This search looks for the strain along [100] under uniaxial stress that brings the volume per atom of Ti2NbC2N (I4mm) to 9.97 Å³, with a tolerance of 0.01 Å³, using PET-OMAD-S calculations run in UPET. Only the settings -4.5, -3, -1.5 and 0 % were available for the runs.

At 0 %, the starting point, the result is 10.12 Å³.
With the value too high, the choice of the next setting follows from the fact that stretching a crystal usually gives it more volume. Accordingly, -3 % is tried next, and it yields 9.96 Å³.
The search is therefore complete after two runs.
If the runs are interpolated, 9.97 Å³ itself corresponds to roughly -2.81 %.